A crystal with a chosen surface energy among films with (11-20) faces

We search 11 films with (11-20) faces for a surface energy of 1.3 J/m², within 0.1 J/m², calculating one candidate at a time with PET-OMAD-S in UPET.

Known from earlier work, the mean nearest-neighbour distance of each candidate is shown below.

| candidate | crystal structure | film | mean nearest-neighbour distance (Å) |
|---|---|---|---|
| Hf2CN(11-20) | R-3m | 8.1 Å | 2.166 |
| Al4SiC2(11-20) | R-3m | 7.1 Å | 2.023 |
| AuSbTe2(11-20) | R3m | 4.1 Å | 2.681 |
| Mg3ZnS4(11-20) | R-3m | 3.6 Å | 2.393 |
| AlGa4As5(11-20) | R3m | 6.0 Å | 2.445 |
| Ba2SO(11-20) | P3m1 | 4.6 Å | 2.548 |
| MgO(11-20) | P6_3/mmc | 3.5 Å | 1.972 |
| Si5Pb(11-20) | P3m1 | 8.0 Å | 2.383 |
| Al3As2P(11-20) | P3m1 | 4.0 Å | 2.356 |
| CdSnTe2(11-20) | R-3m | 6.7 Å | 2.907 |
| NaCoO2(11-20) | R-3m | 7.3 Å | 1.970 |

The choice of candidate follows a pattern seen earlier for films with (11-20) faces. Where the mean nearest-neighbour distance is larger, the surface energy is mostly lower.

1. First comes Mg3ZnS4(11-20), whose surface energy is 0.4 J/m².
2. To raise the result, we choose Al4SiC2(11-20), whose mean nearest-neighbour distance of 2.023 Å is smaller. The calculation gives 1.3 J/m².

Its value matches the target of 1.3 J/m² within the tolerance, so this is the crystal the search looked for.